# Ba2TiSnO6 (P4/mmm): finding the biaxial strain in the (001) plane that gives a chosen band gap

For Ba2TiSnO6 (P4/mmm), the band gap depends on the biaxial strain in the (001) plane. Runs with PBEsol in VASP are used to find where it equals 1.768 eV, within 0.010 eV. Only the settings -1.5, 0, +1.5 and +3 % can be computed.

The first run, at +3 %, gives 1.648 eV.

The opening run sat at one end of the range of settings. Its value is too low. This leaves only the settings on one side. The search continues with 0 %, which yields 1.824 eV.

The last two runs define a straight line. It meets the target at roughly +1.0 %, so the next run is at +1.5 %. The value is 1.766 eV.

This value is close enough to the target of 1.768 eV. No further run is needed.